The question was at which shear strain between [100] and [001] the minimum direct gap of Al3Ga3AsP5 (P1) comes to 1.40 eV, within 0.02 eV. We answered it with RPBE calculations in GPAW. The geometries come from an earlier relaxation with PBE. The accessible settings are restricted to 0, +1.5, +3 and +4.5 %.

The starting point was 0 %, which gave 1.74 eV.

Starting at the limit of the range, the first run gave too high a value. The remaining settings all lie on one side of it. Of these, +1.5 % comes next. Its run gives 1.65 eV.

Drawing a straight line through the last two results gives about +5.7 % for the target. The closest setting available, +4.5 %, gave 1.41 eV.

This lies within the tolerance of the target value. No further runs are needed.

The table below lists all runs described above in the order in which they were performed.

```
strain (%)  minimum direct gap (eV)
0                              1.74
1.5                            1.65
4.5                            1.41
```